9 films that contain tellurium are candidates. Goal: minimum direct gap 1.4 eV within 0.1 eV. The minimum direct gap of each is computed in turn with PBEsol in VASP 6.6.1. The table below lists the mean nearest-neighbour distance of every candidate, taken from earlier calculations.

\begin{tabular}{lrrr}
\hline
candidate & crystal structure & film & mean nearest-neighbour distance (Å) \\
\hline
Mg4TeS3(11-20) & P3m1 & 4.2 Å & 2.44 \\
MgHgTeSe(11-20) & R3m & 11.1 Å & 2.65 \\
BaTeO3(001) & P2\_1/m & 13.5 Å & 2.05 \\
BaSrTe2(110) & – & 9 Å, Ba at the surface & 3.29 \\
Pb5TeSe4(100) & C2/m & 12.6 Å & 2.90 \\
Zn5TeSe2S2(100) & Imm2 & 4.0 Å & 2.32 \\
Zn5Te2Se3(100) & Imm2 & 8.2 Å & 2.44 \\
MgCdTeS(11-20) & – & 8 Å, Te at the surface & 2.50 \\
Pb3TeSeS(100) & I4mm & 4.4 Å & 2.85 \\
\hline
\end{tabular}

Earlier results for films that contain tellurium show that those with a larger mean nearest-neighbour distance mostly have a smaller minimum direct gap. This guides the choice of candidates.

1. First candidate: BaTeO3(001). Its minimum direct gap is 2.5 eV.
2. Too high. Next is MgHgTeSe(11-20), with the larger mean nearest-neighbour distance of 2.65 Å, giving 1.0 eV.
3. By a linear estimate from the last two results, the target lies at about 2.49 Å in mean nearest-neighbour distance. Next is MgCdTeS(11-20) (2.50 Å): 1.3 eV.

This crystal matches the target of 1.4 eV. The search ends after three runs.